This section asks one question. What biaxial strain in the (111) plane gives CsPbBr3 (cubic perovskite) a density of 4.729 g/cm³, within 0.007 g/cm³? Runs with PBEsol in VASP 6.6.1 settle it. The available settings are -1.5, 0, +1.5 and +3 %. No others can be used.

The search begins at -1.5 %, with a result of 4.814 g/cm³. The value so far is too high. It is known that stretching a crystal usually lowers its density. The next run therefore used +1.5 % and gave 4.726 g/cm³. The search ends here. The setting +1.5 % gives 4.726 g/cm³, which meets the target. An interpolation between the runs gives about +1.40 % for exactly 4.729 g/cm³.